# Crystals that contain antimony screened by volume per atom

Question: which of the 14 crystals that contain antimony has a volume per atom of 20.06 Å³, within 0.50 Å³? The volume per atom is calculated with r2SCAN in the unnamed code, one candidate at a time.

Each candidate, with its mean atomic mass, which is already known:

```
candidate    structure  mean atomic mass (u)
Hg2Ge2Sb3P          C2                   118
MoSb           WC type                   109
InAlSb2         Pmn2_1                    96
KLiNbSbO6           R3                    36
CaSb2           P2_1/m                    95
Ga2In2Sb3P          Cm                    96
GaInSbP           P3m1                    84
Al3InSbAs2P       Amm2                    62
In5Sb2P3         I-4m2                    91
MgSb2           I4/mcm                    89
Ga2In2Sb3N         R3m                    94
AlGa2In3Sb6       C222                   103
In6SbAs3P2          Cm                    91
Ga6Sb3As2P        P31m                    80
```

Earlier results for crystals that contain antimony show that those with a higher mean atomic mass mostly have a larger volume per atom. This guides the choice among the candidates. Starting with AlGa2In3Sb6, the volume per atom comes out as 32.02 Å³. Too high. Next candidate, lower in mean atomic mass: Al3InSbAs2P (62 u), with 20.15 Å³. This meets the target of 20.06 Å³, so the search ends with this crystal.